Among 16 indium-doped crystals that contain zinc, the aim is to find a crystal with a substitution energy of 0.421 eV, within 0.100 eV. Each candidate is calculated in turn, using r2SCAN in VASP. Earlier calculations already provide the change in volume per atom for every candidate, and these values are collected in the following table.

```
candidate   crystal structure                      defect  change in volume (%)
Zn2TeSe                   R3m  In-doped, cell of 28 atoms                   3.1
Zn3SeS2                  P3m1  In-doped, cell of 36 atoms                   2.4
Zn2SeS                  P-4m2  In-doped, cell of 32 atoms                   2.9
LaZn                CsCl type  In-doped, cell of 32 atoms                   1.0
BaZnSbF                P4/nmm  In-doped, cell of 32 atoms                   1.6
ZnCd3Se4                P-43m  In-doped, cell of 32 atoms                   2.6
Mg3ZnGe2O8               R-3m  In-doped, cell of 28 atoms                   3.7
ZnSnSb2                 I-42d  In-doped, cell of 32 atoms                  -0.3
Zn3Si2GeN6               P31m  In-doped, cell of 36 atoms                   2.7
VZn3               Cu3Au type  In-doped, cell of 32 atoms                   1.8
ZnHgS2                   P3m1  In-doped, cell of 36 atoms                   2.5
ZnHgSn2Sb4                I-4  In-doped, cell of 32 atoms                  -0.3
MgZnSe2                 I-42d  In-doped, cell of 32 atoms                   1.8
Zn2Cd3HgS6                 Cm  In-doped, cell of 36 atoms                   1.0
MgZn2O3                    R3  In-doped, cell of 24 atoms                   3.6
MgZn2CdS4                P3m1  In-doped, cell of 32 atoms                   1.0
```

In earlier results for indium-doped crystals that contain zinc, crystals whose change in volume per atom is larger mostly have a substitution energy that is higher, which serves as a guide for the selection.

The search starts with In-doped Zn2TeSe, and the calculation gives 1.637 eV. With the last result too high, In-doped BaZnSbF is chosen next for its smaller change in volume per atom of 1.6 %. Its calculation gives 0.286 eV. With the last result too low, In-doped VZn3 is chosen next for its larger change in volume per atom of 1.8 %. Its calculation gives 0.372 eV. The calculation for In-doped VZn3 gives 0.372 eV, which meets the target. In total, three runs were needed.